The question is which pressure brings the density of Si2GeSn3N8 (Cm) to 6.719 g/cm³, within 0.010 g/cm³. Calculations with PET-OMAD-S in UPET 0.3.1 answer it. Runs are possible only at 0, 2.5, 5 and 10 GPa.

The search starts at 5 GPa. The result is 6.584 g/cm³. The value so far is too low. It is known that pressure raises the density. This points to 10 GPa. The run there gave 6.717 g/cm³. This matches the target within the tolerance. The search ends here.